## Looking through crystals of space group Pa-3 for a given density

Out of 12 crystals of space group Pa-3, we look for one with a density of 4.405 g/cm³, within 0.200 g/cm³, and compute the density one candidate at a time with optB88-vdW in CP2K.

The table gives the mean atomic mass of each candidate, which we know from the start:

| candidate | mean atomic mass (u) |
|---|---|
| HfSe2 | 112.1 |
| PtS2 | 86.4 |
| MgO2 | 18.8 |
| SnS2 | 60.9 |
| PdTe2 | 120.5 |
| TaSe2 | 113.0 |
| RuSe2 | 86.3 |
| CdS2 | 58.8 |
| GeS2 | 45.6 |
| PdSb2 | 116.6 |
| GaSb2 | 104.4 |
| PtP2 | 85.7 |

For crystals of space group Pa-3, earlier results tell us something useful: when the mean atomic mass is higher, the density is mostly higher too. So we let the mean atomic mass steer the search.

1. First up is PtP2. It comes out at 8.812 g/cm³.
2. Since we're above the target, we try MgO2, with its lower mean atomic mass of 18.8 u. It gives 3.181 g/cm³.
3. The result is below the target, so we go for a higher mean atomic mass. With GeS2, at 45.6 u, we get 3.974 g/cm³.
4. A straight line through the last two results aims at a mean atomic mass near 60.2 u. So we run SnS2, whose mean atomic mass of 60.9 u is the closest left, and get 4.524 g/cm³.

This crystal fits 4.405 g/cm³, and the search ends here after four runs.